**Searching over the share of Ag replaced by Au for a target volume per atom in AlAgO2 (P6_3/mmc)**

The task is to find the share of Ag replaced by Au at which AlAgO2 (P6_3/mmc) has a volume per atom of 11.066 Å³, within 0.007 Å³. The calculations are carried out with r2SCAN in VASP 6.6.1. The runs are restricted to 0, 25, 50, 75 and 100 %, and no other settings can be used.

The first calculation is made at 100 % and gives 11.127 Å³. At the extreme setting the value is too high. With no setting further out to try, the search has to continue on the opposite side, and 75 % is the next candidate. Its result is 11.097 Å³.

A straight line through the last two runs reaches the target at about 49 %. The nearest available setting is 50 %, which gives 11.065 Å³. This is within the tolerance, so the search stops here.

The following table gathers the runs described above, listed in the order they were done.

| share replaced (%) | volume per atom (Å³) |
|---|---|
| 100 | 11.127 |
| 75 | 11.097 |
| 50 | 11.065 |